The longitudinal speed of sound as a criterion for choosing among crystals of space group P-43m

The task is to find a crystal with a longitudinal speed of sound of 9.453 km/s, within 0.200 km/s, among 10 crystals of space group P-43m. Each candidate is calculated separately with LDA in CP2K. Earlier calculations give the volume per atom of every candidate. These values are collected in the following table.

```
candidate  volume per atom (Å³)
Cd3HgS4                   24.49
Al4PN3                    12.28
Al4P3N                    16.97
Ga4P3N                    17.31
B4P3N                      9.83
Si3Sn5                    27.51
In3BN4                    12.22
Al4SbAs3                  23.77
In4Sb3P                   31.35
Si5Ge3                    20.33
```

Among crystals of space group P-43m, a larger volume per atom has in earlier results mostly gone together with a lower longitudinal speed of sound. The search draws on this tendency.

We begin with In4Sb3P, which gives 3.835 km/s.

The result falls short of the target. We therefore turn to Al4P3N, whose volume per atom of 16.97 Å³ is smaller. Its value is 8.381 km/s.

The last two results define a straight line. It reaches the target at a volume per atom of roughly 13.58 Å³, so Al4PN3, at 12.28 Å³, is next. Its value is 9.527 km/s.

The result falls within the tolerance around the target. This crystal is therefore the one looked for, found after three runs.